The question addressed here is what thickness of a film with (010) faces gives InSe (Pnnm) a mean nearest-neighbour distance of 2.750 Å, within 0.004 Å. It is answered by a sequence of PBEsol calculations in the unnamed plane-wave code. Calculations are available only at the following settings: 5.5, 11.1, 16.6 and 22.1 Å.

The search begins at 11.1 Å, where the result is 2.709 Å.

The result lies below the target. To establish the direction of the trend, a second run is performed at 5.5 Å, with the result 2.750 Å.

The result is within the tolerance, so no further run is needed. In total, two runs were made.